Finding the biaxial strain in the (001) plane that brings ZnSe (zinc blende) to a chosen minimum direct gap

We look for the biaxial strain in the (001) plane that brings the minimum direct gap of ZnSe (zinc blende) to 1.155 eV, within 0.010 eV, using PBE calculations in FLEUR MaX-R8.1. Before these calculations, PBEsol relaxes the crystal structures. Each candidate setting must come from this list: 0, +0.8, +1.6 and +2.4 %.

Starting at 0 %, we get 1.356 eV. The search starts at an extreme setting, and the value there is too high. That leaves only one direction to go. Setting +1.6 % comes next and yields 1.222 eV. A straight line through the last two runs reaches the target at about +2.40 %. The nearest available setting is +2.4 %, and it gives 1.159 eV. This result lies close enough to the target of 1.155 eV, and the search ends after three runs.